The task is to find which of 13 crystals that contain gallium has an effective electron mass of 0.09 mₑ, within 0.01 mₑ. The effective electron mass is calculated for one candidate at a time with PW91 in SIESTA. The geometries used here come from an earlier relaxation with PBE. For each candidate, the minimum direct gap is already available from earlier calculations. The values are as follows.

| candidate | structure | minimum direct gap (eV) |
|---|---|---|
| Ga2O3 | C2/m | 1.90 |
| AlGa3O6 | Cm | 2.42 |
| Al3Ga2Sb3As2 | Cm | 0.41 |
| AlGa5In2N8 | P3m1 | 0.61 |
| AlGaBP3 | C222_1 | 1.40 |
| ScGa3O6 | Cm | 2.43 |
| Al3GaInN5 | R3m | 1.32 |
| AlGa4As5 | Cm | 0.46 |
| AlGa2As3 | Cm | 0.56 |
| LaScGaN3 | P3m1 | 0.97 |
| Ga5As2P3 | R3m | 0.95 |
| Al5Ga2BN8 | P3m1 | 3.03 |
| Ga6P5N | C222 | 0.77 |

To choose the next candidate, the workflow relies on earlier results for crystals that contain gallium: in these, a larger minimum direct gap mostly comes with a larger effective electron mass.

The search begins with AlGa4As5, whose effective electron mass is 0.03 mₑ.

The result is below the target. We move to a crystal with a larger minimum direct gap, Ga6P5N at 0.77 eV, and obtain 0.10 mₑ.

That settles it after two runs: this crystal is the one we were looking for.